The band gap across crystals of space group R32 and the crystal closest to a target

Which of these 14 crystals of space group R32 has a band gap of 8.280 eV, within 0.200 eV? We calculate the band gap one candidate at a time with HSE06@PBE in GPAW 26.7.0. We used structures already relaxed with PBE and did not relax them again. Here is the mean atomic mass of every candidate, which we know beforehand.

| candidate | mean atomic mass (u) |
|---|---|
| SiO2 | 20.0 |
| LaYAl2O6 | 37.8 |
| BaHfAl2O6 | 46.6 |
| SrZrAl2O6 | 32.9 |
| ZrAl2PbO6 | 44.8 |
| RbBe2BO3F2 | 22.3 |
| KBe2BO3F2 | 17.1 |
| BaAl2SnO6 | 40.6 |
| CO2 | 14.7 |
| PbGeO3 | 65.6 |
| YAl2InO6 | 35.4 |
| BaZrAl2O6 | 37.9 |
| GaBiO3 | 65.3 |
| GaInO3 | 46.5 |

Earlier results for crystals of space group R32 show that those with a higher mean atomic mass mostly have a smaller band gap. We use this to choose the next candidate.

We start with SrZrAl2O6: 5.413 eV.

That is too low, so the next pick has a lower mean atomic mass: CO2, at 14.7 u. It gives 8.179 eV.

That is close enough to 8.280 eV. This crystal is the answer, and the search took two runs.